Which of 11 crystals that contain silicon has an effective electron mass of 0.596 mₑ within 0.030 mₑ? Candidates are calculated one at a time with PBE in Quantum ESPRESSO.

Known minimum direct gaps of the candidates, from earlier calculations, are as follows.

```
candidate	minimum direct gap (eV)
ZnSiN2 (R3m)	0.6
SnSiO4 (Pmn2_1)	1.8
ZrHf2SiO8 (P2)	3.7
SiGeO4 (F-43m)	4.1
ZrHf2SiO8 (P-4m2)	1.8
K2SiF6 (Fm-3m)	7.2
Si2PbN4 (Pm)	0.8
HfSi2O6 (C222)	5.2
TiSi3O8 (Immm)	1.8
Si2GeSn3N8 (Pm)	1.3
SiGeN2O (Cm)	3.4
```

Earlier results for crystals that contain silicon show that a larger minimum direct gap mostly goes with a larger effective electron mass. This guides the choice among crystals that contain silicon.

1. First run: SiGeN2O, giving 0.450 mₑ.
2. The last value is too low. Moving to a larger minimum direct gap, the next candidate is SiGeO4, with 4.1 eV. It gives 0.480 mₑ.
3. Joining the last two results by a straight line gives a minimum direct gap of roughly 6.8 eV for the target. The closest candidate left is K2SiF6, with 7.2 eV. It gives 0.576 mₑ.

This crystal is the one sought. The search is complete.